# Adjustment of thickness of a film with (010) faces to reach a target ionisation energy in ZnGeN2 (P2_1/c)

The search concerns ZnGeN2 (P2_1/c) and asks which thickness of a film with (010) faces brings its ionisation energy to 6.76 eV, within 0.01 eV. The answer is obtained from HSE06@PBE calculations in GPAW. The crystal structures had been relaxed with PBEsol beforehand. Calculations are available only at 6.4, 9.6, 12.7 and 15.9 Å.

A first calculation at 9.6 Å yields 6.82 eV. The value lies above the target, but with only one point the direction in which to proceed is undetermined. A run at 15.9 Å gives 6.84 eV. Since the previous step took the result further from the target, a setting on the other side is tried next. At 6.4 Å, the result is 6.76 eV. This lies within the tolerance, and no further runs are required.